**Finding the right biaxial strain in the (0001) plane for a target minimum direct gap in AlInAsP (P3m1)**

For AlInAsP (P3m1), I searched for the biaxial strain in the (0001) plane that sets its minimum direct gap to 2.010 eV, within 0.008 eV, using HSE06@PBE in GPAW 26.7.0. I used crystal structures that had already been relaxed with PBEsol. I could only run the calculations at -0.75, 0, +0.75 and +1.5 %, so the answer has to come from those settings.

The first calculation, at 0 %, comes out at 1.974 eV. That is too low, and one run does not tell me which way to go, so I tried +1.5 % next. It gives 1.853 eV. By a straight line through the last two points, the target should lie around −0.45 %. At −0.75 %, the nearest setting, the result is 2.005 eV. That result lies within the tolerance, so three runs were all it took.